### Minimum direct gap across crystals of space group Pmm2: a screening study

One candidate at a time, the minimum direct gap of 13 crystals of space group Pmm2 is calculated with r2SCAN+D3(BJ) in VASP until one lies within 0.06 eV of 1.88 eV. Earlier calculations give the volume per atom of each candidate, as listed below.

```
candidate	volume per atom (Å³)
AlB7P8	16.9
AlBAs2	22.1
AlB3P4	17.9
WMo3S8	17.9
Si3PbC4	11.8
AlB3As4	20.2
GaB3AsN3	12.2
WMo3Se2S6	18.6
GaB3PN3	11.7
Zn4Te3Se	26.5
AlBP2	19.9
AlB7Sb8	24.2
AlBN2	11.6
```

Earlier results for crystals of space group Pmm2 show that those with a larger volume per atom mostly have a smaller minimum direct gap, and this guides the choice. A first calculation, for AlBAs2, yields a minimum direct gap of 0.78 eV. With the result too low, GaB3AsN3 is chosen for its smaller volume per atom of 12.2 Å³. It yields 1.16 eV. The value lies below the target, so the search turns to a smaller volume per atom and takes AlBN2, at 11.6 Å³. This gives 2.93 eV. With the result too high, Si3PbC4 is chosen for its larger volume per atom of 11.8 Å³. It yields 1.45 eV. This is too low, so a crystal with a smaller volume per atom is next: GaB3PN3, with 11.7 Å³. It gives 1.88 eV. Its value matches the target of 1.88 eV within the tolerance, so the search ends here.